Sr3ZrTi2O9 (P4/mmm): density against biaxial strain in the (110) plane

Search over biaxial strain in the (110) plane for Sr3ZrTi2O9 (P4/mmm). Goal: density = 5.071 g/cm³ within 0.010 g/cm³. Runs: MACE-MPA-0, MACE 0.3.16. Runs are available only at -1, 0, +1 and +2 %.

The first calculation, at 0 %, gives 4.997 g/cm³.

The result is too low, and stretching a crystal usually lowers its density. That points to -1 %, which was run next and gives 5.064 g/cm³. The result is close enough to 5.071 g/cm³. Search ends.